**Matching a given longitudinal speed of sound among crystals of space group P2_1/c**

The aim is to find which of 10 crystals of space group P2_1/c has a longitudinal speed of sound of 3.47 km/s, within 0.10 km/s. The longitudinal speed of sound is calculated for one candidate at a time with SevenNet-0 in SevenNet 0.13.0. The candidates and their known mean atomic mass are listed below.

| candidate | mean atomic mass (u) |
|---|---|
| Na2CuSi2O6 | 23.79 |
| HfZn2SiO6 | 43.33 |
| LuScAl2Se6 | 74.77 |
| HfO2 | 70.16 |
| LuScAl2S6 | 46.62 |
| MgCoTe4 | 98.94 |
| Rh2SiGe | 76.63 |
| Mg3N2O8 | 17.61 |
| TaNbO4 | 56.31 |
| BiSbO4 | 65.79 |

For crystals of space group P2_1/c, a higher mean atomic mass has in earlier results usually been accompanied by a lower longitudinal speed of sound. The next candidate was selected accordingly.

The first calculation, for Na2CuSi2O6, yields a longitudinal speed of sound of 4.77 km/s. This result is too high, so a crystal with a higher mean atomic mass is taken next: LuScAl2S6, with 46.62 u. It gives 5.34 km/s. Contrary to the rule of thumb, LuScAl2S6 gives a value further from the target. The mean atomic mass is therefore not the sole factor, and the search goes on. To lower the result, a candidate with a higher mean atomic mass is selected: Rh2SiGe (76.63 u), giving 4.51 km/s. The value exceeds the target. The next candidate therefore has a higher mean atomic mass: MgCoTe4, at 98.94 u, which gives 3.46 km/s. Its value lies within the tolerance, and it is thus the crystal sought.